To identify which of 13 crystals that contain lanthanum has a maximum zone-centre phonon frequency without LO shift of 549.24 cm⁻¹ within 40.00 cm⁻¹, we compute the maximum zone-centre phonon frequency without LO shift of individual candidates sequentially with PBEsol in VASP 6.6.1. For each candidate, the bulk modulus has been determined in earlier calculations. These values are collected below.

| candidate | structure | bulk modulus (GPa) |
|---|---|---|
| Ba2LaNbO6 | C2/m | 130 |
| LaPd3 | Cu3Au type | 131 |
| LaLuO3 | P6_3/mmc | 140 |
| LaAlO3 | Imma | 196 |
| LaCd | CsCl type | 50 |
| LaNbSi2O8 | I-4m2 | 186 |
| La2O3 | R-3 | 94 |
| LaPO4 | I4_1/amd | 124 |
| CsLaS2 | R-3m | 41 |
| La2Bi | I4/mmm | 53 |
| NaLaTi2O6 | P4/mmm | 192 |
| LaNiSb | half-Heusler | 89 |
| LaNi2Si2 | I4/mmm | 132 |

Within crystals that contain lanthanum, a higher bulk modulus has mostly been found together with a higher maximum zone-centre phonon frequency without LO shift in previous results, and this observation informs which candidate is examined next.

1. The first candidate is LaNiSb, with a calculated maximum zone-centre phonon frequency without LO shift of 165.23 cm⁻¹.
2. This result is too low, so a crystal with a higher bulk modulus is chosen next: LaLuO3, with a bulk modulus of 140 GPa. It gives 585.15 cm⁻¹.

With this result, the desired crystal has been found after two runs in total.